Strain along [001] under uniaxial stress required for a given volume per atom of Nb2O5 (Cmmm)

This section determines the strain along [001] under uniaxial stress required for Nb2O5 (Cmmm) to reach a volume per atom of 13.633 Å³ within 0.020 Å³. All runs were performed in the unnamed plane-wave code at the PBEsol level. Calculations are available only at -1, 0, +1 and +2 %.

The search was started at 0 %, where a value of 13.735 Å³ was obtained. As the result is too high and stretching a crystal usually gives it more volume, the search was moved accordingly. With -1 %, 13.620 Å³ was obtained. This lies within the tolerance, and the search was completed. An exact value of 13.633 Å³ would be expected at approximately -0.89 %, by interpolation between the runs.